I searched 9 crystals of two elements for a basal-plane Drude plasma energy of 8.11 eV, with a tolerance of 0.20 eV, calculating one candidate at a time with r2SCAN in the unnamed plane-wave code.

Earlier calculations give the Fermi velocity of each candidate, listed in the table below.

| candidate | mean Fermi velocity (×10⁵ m/s) |
|---|---|
| ZrF2 (I4/mmm) | 2.71 |
| ZrS (P4/nmm) | 5.01 |
| VNi3 (I4/mmm) | 2.91 |
| Ti3W (P4/mmm) | 3.00 |
| SrSi2 (CdI2 type) | 6.44 |
| NiSn (NiAs type) | 7.24 |
| MgAu (P4/nmm) | 9.70 |
| PdPt2 (I4/mmm) | 3.44 |
| Ta3W (P4/mmm) | 5.78 |

Earlier results for crystals of two elements suggest that the basal-plane Drude plasma energy is mostly higher when the Fermi velocity is higher. That guided my choice.

First I calculated SrSi2 and got 3.15 eV. The value is too low, so MgAu is tried next for its higher Fermi velocity of 9.70 ×10⁵ m/s. It gives 8.04 eV. MgAu comes out at 8.04 eV, on target. In total I needed two runs.